The question is which pressure gives HfAl2SnO6 (P4/mmm) a volume per atom of 9.986 Å³, within a tolerance of 0.010 Å³. Each step is a calculation with PBE, carried out in VASP. Runs are available at 0, 2, 4 and 6 GPa and at no other settings.

A first calculation at 0 GPa yields 10.274 Å³. So far the result is too high. Physics offers a guide here: pressure lowers the volume per atom. Following that hint, the next run uses 2 GPa and yields 10.171 Å³. A linear estimate from the last two runs points to roughly 5.6 GPa, so the next run uses the nearest available setting, 6 GPa, and yields 9.981 Å³. This is within the tolerance of the target value, so no further runs are needed.